Task: pick out, from 11 films that contain carbon, one with a surface energy of 2.93 J/m² (within 0.10 J/m²). The surface energy comes from PBE runs in VASP 6.6.1, one crystal per run. From earlier calculations we have the mean nearest-neighbour distance of all candidates. The table lists them.

| candidate | crystal structure | film | mean nearest-neighbour distance (Å) |
|---|---|---|---|
| PbCO3(001) | Pnma | 4.3 Å | 1.5259 |
| Zr2CN(010) | C2/m | 6.6 Å | 2.1681 |
| VC(001) | rock salt | 18.8 Å | 2.0371 |
| TiSiC2(11-20) | P3m1 | 8.1 Å | 1.8850 |
| Zr2HfCN2(001) | Immm | 14.7 Å | 2.2433 |
| Zr4Hf2C3N3(100) | C2/m | 9.8 Å | 2.1990 |
| Mo2C(010) | Pbcn | 12.1 Å | 2.0848 |
| Hf5NbC6(010) | C2/m | 4.9 Å | 2.2369 |
| HfC(001) | rock salt | 18.6 Å | 2.2848 |
| TaNbCN(100) | Imm2 | 6.0 Å | 2.1114 |
| Si2GeC(11-20) | R3m | 6.8 Å | 2.0077 |

In films that contain carbon, mean nearest-neighbour distance and surface energy mostly move together. Those with a larger mean nearest-neighbour distance tend to have a higher surface energy. We choose with this in mind.

Our first choice is TiSiC2(11-20). The calculation gives 1.84 J/m².

The value falls short. We choose TaNbCN(100) next, since its mean nearest-neighbour distance, 2.1114 Å, is larger. It gives 2.69 J/m².

A straight line through the last two results puts the target at a mean nearest-neighbour distance of about 2.1753 Å. Of the candidates left, Zr2CN(010) comes nearest, at 2.1681 Å, and it gave 2.92 J/m².

This is the crystal we were looking for.